At what pressure does the density of BaHfTi2O6 (P4/mmm) come to 7.53 g/cm³, within 0.05 g/cm³? This is settled by calculations with VASP 6.6.1 using r2SCAN. In practice this question can only be addressed at 0, 4, 8 and 16 GPa, since these are the only settings at which runs are possible.

A calculation at 0 GPa provides the starting value of 7.11 g/cm³.

The result so far was too low, and since pressure raises the density, the next run used 8 GPa, which gave 7.39 g/cm³.

The last step did not go far enough, so the search advances to 16 GPa, obtaining 7.64 g/cm³.

Although the neighbouring settings 8 GPa and 16 GPa bracket the target of 7.53 g/cm³, neither result lies within the tolerance, so no setting meets the requirement. Of the two, 16 GPa comes closest with 7.64 g/cm³, and linear interpolation places the target at about 12.5 GPa.